# Tuning the uniaxial stress of Li2NbBiO6 (Amm2) by strain along [010] under uniaxial stress

We seek the strain along [010] under uniaxial stress that brings the uniaxial stress of Li2NbBiO6 (Amm2) to 0.72 GPa. The tolerance is 0.20 GPa. Calculations use PET-OMat-S in UPET. Calculations are available only at -3, -1.5, +1.5 and +3 %.

At −1.5 %, the result is −1.18 GPa. The current result is too low. It is known that more stretching needs more tensile stress. The search therefore moves to +1.5 %, which gives 0.73 GPa.

The tolerance is met, and the search ends here. An interpolation between the runs places exactly 0.72 GPa at about +1.48 %.